The aim was to find the biaxial strain in the (001) plane at which the density of SrPd2Sb2 (I4/mmm) came to 7.38 g/cm³, within 0.01 g/cm³. The runs used PBE in SIESTA. Only a fixed set of settings was available for the simulations: -0.75, 0, +0.75 and +1.5 %.

The initial run was made at +1.5 % and gave 7.23 g/cm³. The value so far was too low. Since stretching a crystal usually lowers its density, the next run used 0 %, which gave 7.33 g/cm³. According to a linear estimate from the last two points, the target lay at about -0.75 %. The run at -0.75 %, the nearest setting, gave 7.38 g/cm³. This matched 7.38 g/cm³ closely enough, and the search was complete.